# Finding the share of Zr replaced by Hf at which ZrTiH2 (Pm) reaches a target mean nearest-neighbour distance

We look for the share of Zr replaced by Hf at which ZrTiH2 (Pm) has a mean nearest-neighbour distance of 1.917 Å. A difference of 0.001 Å is allowed. The runs use PBE in GPAW 26.7.0. The available settings are 0, 33.3, 66.7 and 100 %. Runs at any other setting are not possible.

We begin with 100 % and obtain 1.914 Å. The first run used the setting at one end of the range, and its result was too low. Only settings on one side remain. The next run uses 66.7 % and gives 1.917 Å. It is within the tolerance. So two runs were enough to reach the target.